For GaCuTeS (R3m), we search for the strain along [0001] under uniaxial stress that brings the maximum zone-centre phonon frequency without LO shift to 373.99 cm⁻¹, allowing a deviation of 2.00 cm⁻¹. All runs use PBEsol in VASP. Only the following settings are available for runs: -2, -1, 0 and +1 %.

A first calculation at −2 % yields 389.72 cm⁻¹.

The result at the extreme setting exceeds the target, which leaves settings on a single side. Of these, 0 % is the next to run, and it returns 377.28 cm⁻¹.

The change was in the right direction but too small. Going further, to +1 %, we find 368.23 cm⁻¹.

No setting meets the target of 373.99 cm⁻¹. Its value lies between the results for the neighbouring settings 0 % and +1 %, but both miss the tolerance. The nearer one is 0 %, which gives 377.28 cm⁻¹. Interpolating linearly between them, the target would be reached at about +0.4 %.